The question is which of these 10 films with (110) faces that contain oxygen has an ionisation energy of 5.52 eV, within 0.10 eV. The ionisation energy is calculated with r2SCAN in VASP, one candidate at a time. Here is the band gap of each candidate, taken from earlier calculations:

| candidate | crystal structure | film | band gap (eV) |
|---|---|---|---|
| LaSO(110) | Cmce | 8.0 Å | 2.31 |
| LiInO2(110) | I4_1/amd | 9.2 Å | 2.09 |
| SnSiO4(110) | C222_1 | 15.3 Å | 3.26 |
| ZrO2(110) | I4_1/amd | 4.2 Å | 3.24 |
| HfSiO4(110) | I4_1/amd | 9.3 Å | 5.10 |
| V2Zn2O7(110) | C2/m | 10.1 Å | 2.70 |
| LaVO4(110) | I4_1/amd | 10.5 Å | 3.25 |
| ZnO(110) | zinc blende | 8.1 Å | 1.61 |
| Ba2FeBiO6(110) | Fm-3m | 5.8 Å | 1.13 |
| AlPO4(110) | C222_1 | 5.1 Å | 6.64 |

The choice follows a trend seen in earlier results for films with (110) faces that contain oxygen: those with a larger band gap mostly have a higher ionisation energy as well.

For ZnO(110), the first candidate, the result is 6.06 eV. The result is above the target, so I moved to a crystal with a smaller band gap, namely Ba2FeBiO6(110) at 1.13 eV. It gives 5.51 eV. That matches the target within the tolerance, so the search stops with this crystal.